Adjusting shear strain between [001] and [010] to set the band gap of B6AsP5 (Cm)

The question was at which shear strain between [001] and [010] the band gap of B6AsP5 (Cm) reached 1.20 eV, within 0.02 eV. It was answered with r2SCAN calculations in VASP. Runs were available for 0, +1.12, +2.25 and +3.38 %, and only for these.

The first run, at 0 %, gave 1.34 eV. With the first run at the end of the range and its value too high, only one direction was left to search. The run at +2.25 % followed and returned 1.16 eV.

At +1.12 %, between 0 % and +2.25 %, where the target had been bracketed, the result was 1.27 eV. No setting met the tolerance. The target of 1.20 eV lay between the results for the neighbouring settings +1.12 % and +2.25 %, but neither was close enough. The closest was +2.25 %, with 1.16 eV, and a straight line between the two results reached the target at about +1.8 %.